This study searches for the strain along [0001] under uniaxial stress that brings the transverse strain of B2SbAs (R3m) to 0.29 %, to within 0.03 %, using PBEsol calculations in VASP. Only the settings -2, -1, +1 and +2 % were available for the runs.

At -1 %, the first calculation gives a value of 0.13 %.

At this point the result is too low. It is known that a crystal that is stretched in one direction usually shrinks across it. This points the search toward -2 %, where the value is 0.28 %.

This meets the target of 0.29 % within the tolerance, so the search stops after two runs.